This section follows a search for the pressure at which the lattice parameter a of Ba2SrZr2SnO9 (P3m1) equals 5.7502 Å within 0.0060 Å, using rigid-ion Morse in LAMMPS 22 Jul 2025. Runs exist for 0, 4, 8, 12 and 16 GPa and for no other settings, so the question has to be answered on this grid.

A first calculation at 8 GPa yields 5.7981 Å. As pressure usually shortens the lattice parameters, and the present value is too high, the search moves towards 12 GPa. With this setting we obtain 5.7629 Å. We continue in the same direction to 16 GPa, since the last step did not go far enough, and obtain 5.7307 Å. Since 12 GPa and 16 GPa are adjacent settings and the target of 5.7502 Å lies between their results, the search cannot be refined any further. Neither result is within the tolerance. We report 12 GPa as the closer one, with 5.7629 Å. Drawing a straight line between the two results, the target would be reached at about 13.6 GPa.